For PbIF (single layer), the biaxial strain in its plane is sought at which its maximum zone-centre phonon frequency without LO shift comes to 309.48 cm⁻¹, within 0.80 cm⁻¹, by means of PBE calculations performed with VASP 6.6.1. Calculations are available only at -1.5, -0.75, 0, +0.75 and +1.5 %, so the answer can be given only in terms of these settings.

The first setting tried is 0 %, which gives 317.55 cm⁻¹. Since the result is too high and the direction of change is not yet known, a second run is carried out at +1.5 %, which yields 309.89 cm⁻¹. This falls within the tolerance around the target of 309.48 cm⁻¹, so the search closes after two runs.